Locating a chosen maximum zone-centre phonon frequency without LO shift among crystals of two elements

The task is to find, among 12 crystals of two elements, one whose maximum zone-centre phonon frequency without LO shift is 185 cm⁻¹ within 9 cm⁻¹. Candidates are calculated one by one with LDA, using SIESTA 5.4.2.

The table that follows lists the mean nearest-neighbour distance of each candidate, taken from earlier calculations.

```
candidate   structure  mean nearest-neighbour distance (Å)
LiAu8          I4/mmm                                 2.80
GaTe         P6_3/mmc                                 2.54
TaPd        CsCl type                                 2.74
HfTe2       CdI2 type                                 2.84
Na2O            Pn-3m                                 2.13
Al3Co      Cu3Au type                                 2.63
In3Rh2          P-3m1                                 2.69
PtSb        NiAs type                                 2.74
BaSe2          I4/mmm                                 2.73
In3Ir2          P-3m1                                 2.70
HfO         rock salt                                 2.24
NbTe2       CdI2 type                                 2.78
```

Earlier results for crystals of two elements show that those with a larger mean nearest-neighbour distance mostly have a lower maximum zone-centre phonon frequency without LO shift. This trend guides the choice of candidates. The first candidate is HfO, whose maximum zone-centre phonon frequency without LO shift comes out at 389 cm⁻¹. Being too high, the value points to a larger mean nearest-neighbour distance. Accordingly, Al3Co (2.63 Å) is calculated next, giving 422 cm⁻¹. With Al3Co, the result departs from the target rather than approaching it. This shows that the mean nearest-neighbour distance is not all that matters, and the search continues. With the last value too high, HfTe2 is taken next, as its mean nearest-neighbour distance (2.84 Å) is larger. The calculation yields 188 cm⁻¹. Since this falls within the tolerance, the search is complete and this crystal is the answer.